## Screening crystals of space group Fm-3m for a given value of volume per atom

Which of 10 crystals of space group Fm-3m has a volume per atom of 27.50 Å³, within 0.80 Å³? The volume per atom is calculated with LDA in CP2K, one candidate at a time.

Each candidate's mean atomic mass is known beforehand and is shown in the following table.

```
candidate   mean atomic mass (u)
Rb2AgSbCl6                 61.33
Cs2LaAgCl6                 72.53
ZrTiPb2O6                  64.95
Cs2SnCl6                   66.36
Cs2SnI6                   127.33
Cs2ScTlCl6                 72.79
Rb2LaAgCl6                 63.04
GaNi3                      61.45
BiF3                       66.49
K2LaAgCl6                  53.77
```

The search is guided by earlier results for crystals of space group Fm-3m, in which those with a higher mean atomic mass mostly also have a larger volume per atom. The search starts with Rb2LaAgCl6, which gives a volume per atom of 29.99 Å³. The result is too high. Turning to a lower mean atomic mass, the next candidate is Rb2AgSbCl6 (61.33 u), which gives 27.90 Å³. The crystal therefore meets the condition, and no further candidates need to be checked.